For NbAl2Ni (I-4m2), the question is which biaxial strain in the (001) plane gives a Fermi velocity of 2.73 ×10⁵ m/s, within 0.01 ×10⁵ m/s. Calculations with PBE, run in CP2K, are used to answer it. Calculations are available only at the following settings: -1.5, 0, +1.5 and +3 %.

The first run, at 0 %, gives 2.90 ×10⁵ m/s.

Since the result is too high and a single run gives no direction, the next calculation is at +3 %. The result is 2.73 ×10⁵ m/s. This is within the tolerance, so the search ends here.